The aim here is to find the share of Se replaced by Te at which the lattice parameter a of PtSeS (single layer) reaches 3.799 Å, within 0.008 Å. The calculations use optB88-vdW in CP2K 2026.2. Only the settings 0, 25, 50, 75 and 100 % were available for the calculations.

Our first run is at 75 %, and it comes out at 3.759 Å. The value is below the target. With only one run we cannot tell which direction helps, so we try 25 % as well, which gives 3.683 Å. That moved away from the target, so the next run is on the other side, at 100 %, with 3.802 Å. Since the result now agrees with the target within the tolerance, no further runs are needed.